### The pressure at which BaCaTi2O6 (Pm) attains a specified mean nearest-neighbour distance

This brief records a search for the pressure that brings the mean nearest-neighbour distance of BaCaTi2O6 (Pm) to 2.033 Å, to within 0.001 Å, using PET-OMat-S as implemented in UPET 0.3.1. The admissible settings are limited to 0, 4, 8 and 12 GPa.

The first run, at 0 GPa, gives 2.022 Å.

An extreme setting was used for the first run, and the resulting value fell short of the target. The remaining settings all lie on one side of it. Of these, 8 GPa came next and gave 2.034 Å.

The value is sufficiently close to the target of 2.033 Å, and the search is complete after two runs.

An interpolation between the runs places the exact value of 2.033 Å at approximately 7.33 GPa.